**Finding the biaxial strain in the (0001) plane that gives Ba3CaNb2O9 (P6_3/mmc) a set strain normal to the plane**

At which biaxial strain in the (0001) plane does Ba3CaNb2O9 (P6_3/mmc) reach a strain normal to the plane of 1.607 %, within 0.200 %? PBEsol calculations in Quantum ESPRESSO answer this. Runs are possible only at -2, -1, +1 and +2 %.

First, at -1 %, the result is 0.858 %. Because a crystal that is stretched in a plane usually gets thinner across it, a value that is too low calls for -2 %. Result: 1.731 %.

The target of 1.607 % is met within the tolerance, and the search stops here. An interpolation between the runs gives about -1.86 % for exactly 1.607 %.